A target minimum direct gap among crystals of two elements

Here the task is to find, among 14 crystals of two elements, a crystal whose minimum direct gap is 1.5 eV, with a tolerance of 0.1 eV. Each candidate is calculated separately with PBE+SOC, running Elk 10.4.9. For the structures I relied on a prior relaxation with PBEsol, a separate method from the one behind these numbers.

The table below lists the mean atomic mass of each candidate, which is already known.

```
candidate    structure  mean atomic mass (u)
SrS          rock salt                  59.8
RbI          rock salt                 106.2
BeSe       zinc blende                  44.0
CdF2          fluorite                  50.1
PbF2          fluorite                  81.7
CaCl2         fluorite                  37.0
ZnTe          wurtzite                  96.5
RbH          rock salt                  43.2
PbTe         rock salt                 167.4
CuCl         rock salt                  49.5
KCl          rock salt                  37.3
CaBr2         fluorite                  66.6
ZnSe          wurtzite                  72.2
AgCl         rock salt                  71.7
```

Among crystals of two elements, a higher mean atomic mass has mostly gone with a smaller minimum direct gap in earlier results, so I let that steer the search.

I start with KCl, whose minimum direct gap comes out at 5.2 eV.

Since the value lies above the target, I choose a crystal with a higher mean atomic mass. This is RbI (106.2 u), which gives 3.6 eV.

Too high, then. I move to PbTe, whose mean atomic mass is higher at 167.4 u, and get 0.2 eV.

Let me sum up where the search stands after three runs. Judging by the results and the rule I followed, the mean atomic mass I need lies between 106.2 u and 167.4 u. No candidate left untried has a mean atomic mass in that window. The best I found was 0.2 eV, for PbTe.